One candidate at a time, the substitution energy of 13 lithium-doped crystals is calculated with r2SCAN in the unnamed plane-wave code until one comes to -1.39 eV, within 0.10 eV. The change in volume per atom of each candidate is known from previous calculations:

| candidate | crystal structure | defect | change in volume (%) |
|---|---|---|---|
| Mg2Ge | antifluorite | Li-doped, cell of 48 atoms | -0.2 |
| Cu2ZnSnSe4 | I-42m | Li-doped, cell of 32 atoms | -1.7 |
| In2Au | antifluorite | Li-doped, cell of 24 atoms | -0.3 |
| Pb6Te2Se3S | P3m1 | Li-doped, cell of 36 atoms | -1.9 |
| LaAu | Cmcm | Li-doped, −0.5% biaxial strain in the (001) plane, cell of 24 atoms | 0.5 |
| Al4NiPt3 | R3 | Li-doped, cell of 32 atoms | 0.8 |
| SrTiO3 | I4/mcm | Li-doped, cell of 40 atoms | 1.0 |
| Ag | P6_3/mmc | Li-doped, cell of 36 atoms | -0.4 |
| Mg2Zn3S5 | R3m | Li-doped, cell of 40 atoms | -0.7 |
| Zn2CdHgSe2S2 | Pm | Li-doped, cell of 32 atoms | -2.1 |
| ZnSiN2 | I-42d | Li-doped, cell of 32 atoms | -0.1 |
| LaMgGa | P-62m | Li-doped, cell of 27 atoms | -0.6 |
| In2Ag9Sn | P2/m | Li-doped, cell of 24 atoms | -0.5 |

Among lithium-doped crystals, a larger change in volume per atom mostly goes with a higher substitution energy, according to earlier results. The search uses this.

1. Starting with Li-doped ZnSiN2 gives a substitution energy of 1.07 eV.
2. Too high. The next choice is Li-doped LaMgGa, whose change in volume per atom is smaller at -0.6 %. It yields 0.17 eV.
3. A linear estimate from the last two results gives a change in volume per atom of about -1.5 %. The closest remaining candidate is Li-doped Cu2ZnSnSe4 (-1.7 %), which yields -0.09 eV.
4. Since the value is above the target, a candidate with a smaller change in volume per atom follows: Li-doped Zn2CdHgSe2S2, at -2.1 %. Result: -1.32 eV.

This is the crystal that was looked for, after four runs.